Identifying, among films with (100) faces that contain phosphorus, a crystal with a specified minimum direct gap

The aim here is to identify, among 13 films with (100) faces that contain phosphorus, a crystal whose minimum direct gap equals 1.68 eV within 0.04 eV. Candidates are calculated one after another with PBEsol in Quantum ESPRESSO. The candidates, together with their mean nearest-neighbour distances from earlier calculations, are listed below.

```json
[
  {"candidate": "Ca2ZrGeB2P2(100)", "crystal structure": "–", "film": "8 Å, Zr at the surface", "mean nearest-neighbour distance (Å)": 2.1787},
  {"candidate": "Ga2InAs2P(100)", "crystal structure": "I-4m2", "film": "8.1 Å", "mean nearest-neighbour distance (Å)": 2.4310},
  {"candidate": "In5Sb3P2(100)", "crystal structure": "Imm2", "film": "8.9 Å", "mean nearest-neighbour distance (Å)": 2.6158},
  {"candidate": "Al3Sb2P(100)", "crystal structure": "Cmc2_1", "film": "12.5 Å", "mean nearest-neighbour distance (Å)": 2.4654},
  {"candidate": "Ba2Sr2P2O(100)", "crystal structure": "I4/mmm", "film": "4.8 Å", "mean nearest-neighbour distance (Å)": 2.7486},
  {"candidate": "GaIn4P5(100)", "crystal structure": "Imm2", "film": "4.1 Å", "mean nearest-neighbour distance (Å)": 2.4115},
  {"candidate": "Al2In3P5(100)", "crystal structure": "I-4m2", "film": "4.0 Å", "mean nearest-neighbour distance (Å)": 2.3925},
  {"candidate": "Ga2PN(100)", "crystal structure": "Pmn2_1", "film": "7.0 Å", "mean nearest-neighbour distance (Å)": 1.9949},
  {"candidate": "Al6SbAsP4(100)", "crystal structure": "–", "film": "8 Å, Sb at the surface", "mean nearest-neighbour distance (Å)": 2.3625},
  {"candidate": "Ga3AsP2(100)", "crystal structure": "I-4m2", "film": "3.9 Å", "mean nearest-neighbour distance (Å)": 2.3053},
  {"candidate": "NaLaCd4P4(100)", "crystal structure": "P2/m", "film": "7.0 Å", "mean nearest-neighbour distance (Å)": 2.6046},
  {"candidate": "AlPS4(100)", "crystal structure": "I-4", "film": "5.5 Å", "mean nearest-neighbour distance (Å)": 2.0862},
  {"candidate": "In5SbP4(100)", "crystal structure": "I-4m2", "film": "4.3 Å", "mean nearest-neighbour distance (Å)": 2.5131}
]
```

The choice is guided by a trend in earlier results for films with (100) faces that contain phosphorus: those with a larger mean nearest-neighbour distance mostly show a smaller minimum direct gap.

1. The first candidate is Al6SbAsP4(100), for which the minimum direct gap comes out as 1.36 eV.
2. Since the value falls short of the target, the next candidate should have a smaller mean nearest-neighbour distance. The choice falls on Ga3AsP2(100) (2.3053 Å), which gives 1.68 eV.

This identifies the crystal sought, and the search concludes after two runs.